We look for a crystal with a mean nearest-neighbour distance of 2.64 Å, within 0.03 Å, among 15 crystals of space group R3m, calculating one candidate after another with SevenNet-l3i5 in SevenNet. The mean atomic mass of each candidate is already known, and is listed below.

| candidate | mean atomic mass (u) |
|---|---|
| CaMg2HgS4 | 52.19 |
| CaZrNi2Sb2 | 82.03 |
| Ga2AsP | 61.34 |
| ZrVCN | 42.05 |
| Si3Ge4Sn | 61.69 |
| MgSnBi2 | 140.24 |
| Al4GaAs5 | 55.23 |
| SiGePbC | 79.98 |
| TiSiC2 | 24.99 |
| CaMg2HgO4 | 44.16 |
| Mg2ZnCdO4 | 36.30 |
| Ge2SnPb | 117.79 |
| AlGa2In2As5 | 77.07 |
| AlIn4Sb5 | 109.51 |
| Zn2AlInP2S2 | 49.83 |

Earlier results for crystals of space group R3m show that those with a higher mean atomic mass mostly have a larger mean nearest-neighbour distance as well, which helps to guide the choice.

For Mg2ZnCdO4, the first crystal calculated, the mean nearest-neighbour distance is 2.17 Å. The result falls short, pointing to a crystal with a higher mean atomic mass. We take CaZrNi2Sb2, at 82.03 u, and obtain 2.65 Å. This is the crystal being sought, so the search ends here.